The thickness of a film with (10-10) faces that gives BP (wurtzite) a chosen mean nearest-neighbour distance

Here, PET-MAD-S 1.6 calculations in UPET 0.3.1 locate the thickness of a film with (10-10) faces that gives BP (wurtzite) a mean nearest-neighbour distance of 1.9265 Å to within 0.0020 Å. Runs are possible at 8.3, 11, 13.8 and 16.5 Å only.

Starting at 11 Å, the calculation gives 1.9178 Å. The result lies below the target. A second run at 16.5 Å shows the direction and gives 1.9327 Å.

The target lies between the results at 11 Å and 16.5 Å, so the next run uses 13.8 Å, which lies between them. It gives 1.9268 Å. With this result inside the tolerance, the search concludes after three runs.